# The volume per atom of crystals that contain hafnium: locating a target value

Which crystal has a volume per atom of 12.67 Å³, within 0.40 Å³? There are 14 crystals that contain hafnium to choose from. We calculate the volume per atom for one at a time, with MACE-MPA-0 in MACE. We start from the mean atomic mass, which is known for all candidates:

<table>
<tr><th>candidate</th><th>mean atomic mass (u)</th></tr>
<tr><td>Hf2MoSi6 (I4/mmm)</td><td>69.05</td></tr>
<tr><td>HfSiO4 (I-4m2)</td><td>45.10</td></tr>
<tr><td>ZrHf2SiO8 (P2)</td><td>50.36</td></tr>
<tr><td>ZrHfNiP (P2_1/m)</td><td>89.85</td></tr>
<tr><td>HfPtP2Cl2 (P2/m)</td><td>84.40</td></tr>
<tr><td>Zr2HfNbO8 (I-42m)</td><td>48.49</td></tr>
<tr><td>Zr2HfTiSe8 (R3m)</td><td>86.71</td></tr>
<tr><td>SrHf2PbO6 (P4/nbm)</td><td>74.78</td></tr>
<tr><td>Sr2ZrHfO6 (Amm2)</td><td>54.09</td></tr>
<tr><td>BaLiLaHf3O9 (P3m1)</td><td>64.18</td></tr>
<tr><td>HfSiGe2O8 (Pmmm)</td><td>39.99</td></tr>
<tr><td>Hf5InN6 (C2/m)</td><td>90.94</td></tr>
<tr><td>ZrHfTi2O8 (I-4)</td><td>41.12</td></tr>
<tr><td>ZrHf3Si2C2 (Pm)</td><td>88.36</td></tr>
</table>

Among crystals that contain hafnium, a higher mean atomic mass mostly goes with a larger volume per atom. This is known from earlier results, and it guides our choice.

We start with ZrHfTi2O8. The result is 11.05 Å³. We are too low. A crystal with a higher mean atomic mass should help. ZrHf2SiO8 has 50.36 u and gives 12.91 Å³. This matches the target of 12.67 Å³, so this crystal is the answer.